We next determine the strain along [100] under uniaxial stress that gives SrCaRu2O6 (I-42m) a uniaxial stress of -1.1 GPa, within 0.2 GPa, through a series of SevenNet-0 calculations in SevenNet 0.13.0. Runs are available at -2, -1, +1 and +2 % and at no other settings.

A first run at +1 % returns 1.1 GPa.

The value so far is too high. Since more stretching needs more tensile stress, the next run moved to -2 %, which gave -2.2 GPa.

Following a straight line through the two most recent runs, we expect the target around -1.0 %. At -1 %, the nearest available setting, we obtain -1.1 GPa.

The result falls within the tolerance, so this setting is the one we keep.